We want the pressure that brings the minimum direct gap of Ta2O5 (I4/mmm) to 1.839 eV, allowing 0.008 eV either way. Calculations with PBE in CP2K settle this. The workflow supports runs at 0, 2.5, 5 and 7.5 GPa and at no other settings.

Our first run is at 0 GPa and gives 1.682 eV. A first run at the outermost setting gave a value that was too low. The only way to go from there is toward the other end, so we tried 5 GPa next and got 1.786 eV. From a straight line through the two latest points, the target should lie near 7.5 GPa. At 7.5 GPa, the nearest available setting, we get 1.843 eV. That is inside the tolerance for a target of 1.839 eV, so we stop after three runs.

Below is the full list of runs described so far, in the order in which they were made.

```
pressure (GPa)  minimum direct gap (eV)
0                                 1.682
5                                 1.786
7.5                               1.843
```